Objective: identify which of 11 crystals of three elements has an effective hole mass of 0.82 mₑ, within 0.10 mₑ. The effective hole mass is calculated with PBE+D4 in CP2K, one candidate at a time.

Known band gaps of the candidates, from earlier calculations, are as follows.

| candidate | structure | band gap (eV) |
|---|---|---|
| NaAgO | I4/mmm | 1.212 |
| Al3SbAs2 | Cm | 0.775 |
| AlGaCl6 | C2 | 3.576 |
| Al4BiSb3 | P-4m2 | 1.013 |
| ZnHgS2 | P-4m2 | 0.516 |
| Al3SbAs2 | I-4m2 | 1.199 |
| CsRb3H4 | Pm-3m | 2.485 |
| K5Sr2Sb3 | I4/mmm | 0.525 |
| GaBP2 | R3m | 0.384 |
| La2Se2S | P-6m2 | 1.035 |
| KAgO | I4/mmm | 1.514 |

For crystals of three elements, earlier results show that those with a larger band gap mostly have a larger effective hole mass. The next candidate is chosen on this basis.

The search starts with AlGaCl6, which gives 1.68 mₑ. The result is above the target, so the next candidate has a smaller band gap: CsRb3H4, at 2.485 eV. It gives 0.78 mₑ. The target of 0.82 mₑ is met by this crystal, and the search stops here.